### Which value of the pressure gives LiBr (rock salt) the required volume per atom

Let us find the pressure at which LiBr (rock salt) reaches a volume per atom of 17.433 Å³, to within 0.300 Å³. We try settings one at a time, calculating each with UPET at the PET-OMAD-S level. The available settings are limited to 0, 5, 10, 15 and 20 GPa.

We start at 15 GPa. The result is 15.030 Å³. With the result too low, we use a piece of physics: pressure lowers the volume per atom. That puts the next setting at 10 GPa, and the calculation gives 15.978 Å³. From the last two results, a straight line suggests about 2.3 GPa. So we try 0 GPa, the nearest available setting. The result is 19.801 Å³. Using a linear estimate through the last two points gives about 6.2 GPa. The nearest setting is 5 GPa, and there the value is 17.427 Å³. This is within the tolerance, so the search ends here.